Finding the biaxial strain in the (001) plane at which NbW3C2N2 (Pmm2) reaches a target volume per atom

The task is to bring the volume per atom of NbW3C2N2 (Pmm2) to 10.85 Å³, within 0.03 Å³, by changing the biaxial strain in the (001) plane. Each run is an r2SCAN calculation in VASP. We can only run the calculation at -2, -1, 0, +1 and +2 %. No other settings are available.

We start at 0 %. The result is 10.52 Å³. From physics we know that stretching a crystal usually gives it more volume. The current value is too low, so we move to +2 %. The result is 10.83 Å³. This is close enough to 10.85 Å³. The search ends after two runs.